A search of crystals of four elements for a given minimum direct gap

Among 12 crystals of four elements, one is to be found whose minimum direct gap equals 1.4 eV within a tolerance of 0.1 eV. The candidates are calculated one after another, with PBEsol+D3 in SIESTA. Prior to these calculations, each crystal structure was relaxed with PBEsol. For all candidates, the mean atomic mass is known in advance. The values are as follows.

```
candidate   structure  mean atomic mass (u)
SiGeSn2O8         I-4                    39
MgCdHgSe3        P3m1                    96
AlGaInAs3          Cm                    73
MgZnCd2S4          Cm                    55
AlGa2InO6       P-3m1                    38
LiH2IO           Cmcm                    30
Mg2ZnCdO4          Pm                    36
B3SbAsP          Imm2                    43
Ag2BiSbS4        C2/m                    84
AlGaInSb3        Imm2                    96
Al2GaIn2P5        R3m                    51
Zn6Cd2SeS7       P3m1                    58
```

Earlier results for crystals of four elements show that those with a higher mean atomic mass mostly have a smaller minimum direct gap. This is used to guide the choice of the next candidate.

1. The first candidate chosen is MgCdHgSe3. Its minimum direct gap is calculated as 0.4 eV.
2. The value lies below the target. A candidate with a lower mean atomic mass is therefore needed, and AlGaInAs3, with 73 u, is calculated, giving 0.7 eV.
3. As the result is too low, MgZnCd2S4 is taken next, its mean atomic mass of 55 u being lower. The calculation gives 1.8 eV.
4. From a linear estimate based on the last two results, the target should be met at a mean atomic mass near 62 u. The closest candidate left is Zn6Cd2SeS7, with 58 u, for which 1.4 eV is obtained.

The search is concluded here, as this crystal gives the required value.